Here is how I searched 9 crystals of space group Cm for an effective electron mass of 0.446 mₑ, within 0.010 mₑ. The runs used optB88-vdW in VASP, one candidate at a time. The structures were relaxed with PBEsol before these calculations. Here is the band gap of each candidate from earlier calculations.

| candidate | band gap (eV) |
|---|---|
| Cd5PbSe3S3 | 0.8 |
| Sc2SiGeO7 | 4.5 |
| YAl2Ga2InN6 | 1.7 |
| Ga2SiGeO7 | 2.8 |
| B4PN3 | 1.5 |
| YAlGaN3 | 1.9 |
| Ge5Te2Se2S | 0.3 |
| Al2SiGeO7 | 3.8 |
| Al5In3Sb8 | 0.7 |

The choice follows a trend seen for crystals of space group Cm: where the band gap is larger, the effective electron mass is mostly larger too. Sc2SiGeO7 came first, with a result of 2.304 mₑ. The result was above the target. So I went to a smaller band gap and chose Al5In3Sb8 (0.7 eV). That gave 0.050 mₑ. The last two results, on a straight line, call for a band gap near 1.4 eV. Among the remaining crystals, B4PN3 is closest with 1.5 eV. Its result was 0.448 mₑ. This one fits, so I stopped here.